The biaxial strain in the (010) plane that gives MnCoNi2 (Pmmm) a chosen mean nearest-neighbour distance

Here, PBEsol calculations in VASP locate the biaxial strain in the (010) plane that gives MnCoNi2 (Pmmm) a mean nearest-neighbour distance of 2.453 Å to within 0.001 Å. Runs are possible at 0, +0.5, +1 and +1.5 % only.

At 0 %, the first calculation gives 2.438 Å.

The value so far is too low. Since stretching a crystal usually moves its atoms apart, the search moves to +0.5 %, which gives 2.446 Å.

A linear estimate from the last two runs puts the target near +0.94 %. The run at +1 %, the closest setting available, gives 2.453 Å.

With this result inside the tolerance, the search concludes after three runs.